Out of 12 crystals that contain germanium, we look for one with a minimum direct gap of 2.9 eV, within 0.1 eV, and compute the minimum direct gap one candidate at a time with LAK in VASP. We don't relax the structures in these runs. That step uses PBEsol, a different method, and happens first.

The table gives the mean atomic mass of each candidate, which we know from the start:

```
candidate  structure  mean atomic mass (u)
Sc2GeTe4       I-4m2                  96.1
Si3Ge3N8          R3                  29.6
VTlGeC           R3m                  85.0
Hf2SiGeO8       Cmm2                  48.8
W2SiGeO8        Cmm2                  49.7
Hf2GeN4           Pm                  69.4
InAgGe2O6        R-3                  46.4
SiGeO4        I4_1md                  27.5
SiGeSn2O6         R3                  43.4
In2GeSnO7         Cm                  48.5
Si4Ge3Sn          Pm                  56.1
Si4GeC5          R3m                  24.5
```

Here the mean atomic mass helps us. For crystals that contain germanium, earlier results show that a higher mean atomic mass mostly means a smaller minimum direct gap, so we pick candidates accordingly.

First up is InAgGe2O6. It comes out at 1.6 eV.

That lands too low. We choose SiGeO4, which has a lower mean atomic mass of 27.5 u, and get 4.2 eV.

Fitting a straight line to the last two results, we land at a mean atomic mass of roughly 37.0 u. Among those left, SiGeSn2O6 is closest with 43.4 u, and it gives 3.3 eV.

Here the search comes up empty. The rule and the data so far tell us to look for a mean atomic mass between 43.4 u and 46.4 u. We go through the remaining candidates, and none of them lies there. Of all the results, the value for SiGeSn2O6, 3.3 eV, comes nearest.